## Lattice parameter b of Hf3Nb2WN6 (Cmmm) as a function of pressure

The aim is the pressure at which Hf3Nb2WN6 (Cmmm) has a lattice parameter b of 12.9996 Å, within 0.0100 Å. Runs with PBEsol in VASP are used to find it. The available settings are limited to 0, 5, 10 and 20 GPa.

At 0 GPa, the first result is 13.2357 Å.

So far the value was too high. The next setting, 5 GPa, lies on the side indicated by the fact that pressure usually shortens the lattice parameters. Its result was 13.1711 Å.

A linear estimate points to roughly 18.3 GPa, so the next run is at the nearest setting, 20 GPa. It gives 12.9976 Å.

This meets the target of 12.9996 Å within the tolerance, and the search stops after three runs.